The search covers 12 crystals that contain potassium, with the goal of a band gap of 2.08 eV to within 0.30 eV. Candidates are calculated one by one with HSE06@PBE as implemented in GPAW. Before these calculations, the structures had been relaxed with PBE. The mean atomic mass of each candidate is already known and is listed in the table below.

\begin{tabular}{lr}
\hline
candidate & mean atomic mass (u) \\
\hline
KLaZr2O6 (Pmm2) & 45.6 \\
K6InAs3 (P2\_1/m) & 57.4 \\
KLiTa2O6 (Cmmm) & 50.4 \\
KSbP2O8 (R-3) & 29.2 \\
K2AuBi (Cmcm) & 121.0 \\
K5LiS6 (Amm2) & 32.9 \\
KNa2SbI6 (P4/m) & 96.8 \\
KBe2BO3F2 (R32) & 17.1 \\
K2BiSbO6 (R3) & 50.5 \\
KZnP (P6\_3/mmc) & 45.2 \\
K2CdSe2O6 (R-3m) & 40.4 \\
KNbF6 (P4\_2/mcm) & 30.7 \\
\hline
\end{tabular}

Earlier results for crystals that contain potassium show that those with a higher mean atomic mass mostly have a smaller band gap. This guides the choice of candidates.

The calculation for KNa2SbI6, the first candidate, gives 0.80 eV. The value falls short of the target. The next choice is K6InAs3, which has a lower mean atomic mass of 57.4 u, and the calculation gives 0.90 eV. This is too low, so the next candidate should have a lower mean atomic mass: KZnP, with 45.2 u. It gives 1.67 eV. The last two results, joined by a straight line, indicate a mean atomic mass of about 38.7 u. The next candidate is therefore K2CdSe2O6, whose mean atomic mass of 40.4 u is closest, and the calculation gives 5.06 eV. The interval from 40.4 u to 45.2 u is where, according to the results and the guiding rule, the mean atomic mass of the wanted crystal should lie. None of the candidates not yet computed falls inside it, and the search therefore ended without a result. Its closest approach was KZnP, at 1.67 eV.